## A search for a wanted change in volume per atom among silver-doped crystals

There are 11 silver-doped crystals to choose from. The aim is a change in volume per atom of 0.7 %, within 0.1 %. Candidates are calculated one after the other with EAM in LAMMPS 22 Jul 2025.

We already have the distance to the site's neighbours of each candidate from earlier calculations. The values are as follows.

```json
[
  {"candidate": "Mg7Ti", "crystal structure": "P-6m2", "defect": "Ag-doped, cell of 24 atoms", "mean distance to neighbours (Å)": 3.086},
  {"candidate": "W", "crystal structure": "bcc", "defect": "Ag-doped, cell of 32 atoms", "mean distance to neighbours (Å)": 2.761},
  {"candidate": "TiPt", "crystal structure": "Pmma", "defect": "Ag-doped, cell of 32 atoms", "mean distance to neighbours (Å)": 2.866},
  {"candidate": "Al4CuPt3", "crystal structure": "R3", "defect": "Ag-doped, cell of 32 atoms", "mean distance to neighbours (Å)": 2.687},
  {"candidate": "TaPd3", "crystal structure": "I4/mmm", "defect": "Ag-doped, cell of 36 atoms", "mean distance to neighbours (Å)": 2.841},
  {"candidate": "Al2Pt", "crystal structure": "antifluorite", "defect": "Ag-doped, cell of 24 atoms", "mean distance to neighbours (Å)": 2.609},
  {"candidate": "MgAuPd6", "crystal structure": "P4/mmm", "defect": "Ag-doped, cell of 32 atoms", "mean distance to neighbours (Å)": 2.794},
  {"candidate": "Al4CuPt", "crystal structure": "P4/mmm", "defect": "Ag-doped, cell of 24 atoms", "mean distance to neighbours (Å)": 2.642},
  {"candidate": "AuPd", "crystal structure": "R-3m", "defect": "Ag-doped, cell of 32 atoms", "mean distance to neighbours (Å)": 2.828},
  {"candidate": "Au3Pt5", "crystal structure": "I4/mmm", "defect": "Ag-doped, cell of 32 atoms", "mean distance to neighbours (Å)": 2.812},
  {"candidate": "Mg", "crystal structure": "hcp", "defect": "Ag-doped, cell of 36 atoms", "mean distance to neighbours (Å)": 3.144}
]
```

We use a rule from earlier results for silver-doped crystals. In these crystals, the change in volume per atom mostly falls as the distance to the site's neighbours rises. So a larger distance to the site's neighbours points to a smaller change in volume per atom.

The first candidate is Ag-doped TiPt. Its change in volume per atom comes out at 0.4 %. Since the result is too low, the next candidate has a smaller distance to the site's neighbours. It is Ag-doped Au3Pt5, whose distance to the site's neighbours is 2.812 Å. The calculation gives -0.3 %. With Ag-doped Au3Pt5, the value moved the wrong way. The rule of thumb does not hold here. The distance to the site's neighbours alone does not decide the result. We continue. Since the result is too low, the next candidate has a smaller distance to the site's neighbours. It is Ag-doped Al4CuPt, whose distance to the site's neighbours is 2.642 Å. The calculation gives 2.1 %. The last two results define a straight line. That line reaches the target at a distance to the site's neighbours of about 2.741 Å. Of the candidates left, Ag-doped W is nearest (2.761 Å). It yields 0.7 %. This is within the tolerance of the target. This crystal is the one we were looking for.